Biaxial strain in the (001) plane and the density of Si3GeC2 (Cm)

This section asks one question. What biaxial strain in the (001) plane gives Si3GeC2 (Cm) a density of 3.874 g/cm³, within 0.007 g/cm³? Runs with PBEsol in Quantum ESPRESSO settle it. The calculations can be done at -1.5, -0.75, 0, +0.75 and +1.5 % only.

The search begins at 0 %, with a result of 3.808 g/cm³. A value that is too low calls for a change of setting. Since stretching a crystal usually lowers its density, the change went toward -0.75 %. This gave 3.844 g/cm³. A straight line through the last two runs reaches the target at about -1.38 %. The nearest available setting is -1.5 %. It gives 3.877 g/cm³. This matches the target within the tolerance, so the search ends after three runs.